**Screening films that contain carbon for one particular electron affinity**

Here are 10 films that contain carbon. We want one whose electron affinity comes to 2.509 eV, within 0.070 eV. Candidates are calculated one after another with PBE in VASP. The atomic positions and cells come from an earlier relaxation with PBEsol.

Previous work has computed the band gap for each candidate. The table collects these values.

```
candidate       crystal structure   film  band gap (eV)
GeSn2C(11-20)                 R3m  7.8 Å            0.2
CaC2(010)                    C2/c  4.1 Å            3.4
Sc2CS(11-20)                 P3m1  5.6 Å            1.0
Al2CS(11-20)                 P3m1  6.9 Å            1.6
Ge3C(11-20)                   R3m  3.6 Å            0.5
AlInTeC(11-20)                R3m  7.7 Å            1.0
Si2CN4(010)                P2_1/m  4.1 Å            0.7
Si3Ge2C(100)                 Imm2  3.6 Å            0.8
BaCO3(100)                   C2/m  6.7 Å            3.9
Si5C(100)                    Imm2  3.5 Å            0.9
```

The choice of candidates draws on a trend seen in films that contain carbon. There, a larger band gap mostly goes with a smaller electron affinity. First up is BaCO3(100), with a result of 1.483 eV. That is too low, so the next candidate should have a smaller band gap. The choice is CaC2(010), whose band gap is 3.4 eV. It gives 2.469 eV. It lies within the tolerance, so this is the crystal that was sought. The search took two runs.